The task is to find the biaxial strain in the (001) plane at which the volume per atom of ZrSiS (P4/nmm) reaches 15.996 Å³, within 0.020 Å³, using LDA calculations in GPAW. Only the settings -1, -0.5, 0, +0.5 and +1 % were available for the runs.

The search begins at 0 %, with a result of 16.216 Å³.

With the value too high, the choice of the next setting follows from the fact that stretching a crystal usually gives it more volume. It is -1 %, with a result of 16.004 Å³. Here the target of 15.996 Å³ is met within the tolerance, after two runs in total.